We want to find the share of Co replaced by Ir at which Co3PdSi8 (Cmmm) has a lattice parameter c of 3.8241 Å, give or take 0.0100 Å. To do so, we run calculations with LDA in the unnamed plane-wave code. It helps to keep in mind that the calculations cover just 0, 33.3, 66.7 and 100 %, and nothing beyond these settings.

Starting at 100 %, the calculation returns 3.9940 Å. The first run already used a setting at one end of the available range, and its result came out too high. That leaves only settings on one side to try, so the next run uses 66.7 %. It gives 3.9124 Å.

A linear estimate from the last two runs puts the target near 31 %. The nearest setting we can use is 33.3 %, and it yields 3.8217 Å. The target of 3.8241 Å has now been reached closely enough, and the search finishes after three runs.

A summary of all these runs, in the order in which they were made, is given in the table.

\begin{tabular}{lr}
\hline
share replaced (\%) & c (Å) \\
\hline
100 & 3.9940 \\
66.7 & 3.9124 \\
33.3 & 3.8217 \\
\hline
\end{tabular}